### Finding the strain along a shortest lattice vector under uniaxial stress that gives GaInS2 (single layer) the wanted minimum direct gap

This entry tracks the search for the strain along a shortest lattice vector under uniaxial stress that brings the minimum direct gap of GaInS2 (single layer) to 1.86 eV, within 0.01 eV, using PBEsol calculations in GPAW 26.7.0 with local orbitals. All geometries were relaxed with PBE first, and the values here were calculated on those. Keep in mind that results exist only at -0.5, 0, +0.5 and +1 %.

The search begins at +1 %, with a result of 1.81 eV.

At the end of the range, the first run gave a value that is too low. That leaves settings on one side only. Next is +0.5 %, which gives 1.86 eV.

This hits the target. The setting is +0.5 %, with a value of 1.86 eV, found in two runs.